Target: band gap of MnCdTeSe (R3m) equal to 0.300 eV within 0.004 eV, varying strain along [0001] under uniaxial stress. Method PBEsol, code Quantum ESPRESSO. The setting can only take the values -1, 0, +1 and +2 %.

The initial calculation at +2 % gives 0.274 eV. Too low at the extreme setting means the remaining settings are all on one side. The next run uses 0 % and returns 0.327 eV. Fitting a line through the last two results puts the target near +1.0 %. I ran the nearest setting, +1 %: 0.299 eV. Within tolerance. The answer is +1 %, with 0.299 eV (three runs in total).